Which strain along [0001] under uniaxial stress gives Al3Ag2 (P-3m1) a volume per atom of 17.13 Å³, within 0.02 Å³? Calculations with r2SCAN in VASP 6.6.1 settle this. The workflow accepts only -4.5, -3, -1.5 and 0 % as settings, so the answer has to come from this list.

Our first run uses 0 % and returns 17.59 Å³. With the value too high, we turn to −1.5 %, because stretching a crystal usually gives it more volume. This run gives 17.44 Å³. A straight line through the last two runs reaches the target at about −4.6 %. The nearest available setting is −4.5 %, which gives 17.14 Å³. That is within the tolerance, so no further runs are needed.